# Finding the share of Cd replaced by Mg that gives CdO (zinc blende) a chosen density

The aim is to find the share of Cd replaced by Mg at which CdO (zinc blende) has a density of 5.951 g/cm³, within 0.200 g/cm³. The runs use PBEsol in SIESTA. Calculations are available only at 0, 25, 50, 75 and 100 %.

A first calculation at 100 % yields 2.758 g/cm³. A result that is too low at an extreme setting leaves settings on one side only. The search therefore continued with 50 %. This run gave 4.986 g/cm³. The last two runs define a straight line. It meets the target at about 28 %. The next run is at 25 %, the nearest setting. The result is 5.850 g/cm³. At 25 %, the result of 5.850 g/cm³ meets the target of 5.951 g/cm³. The search ends after three runs.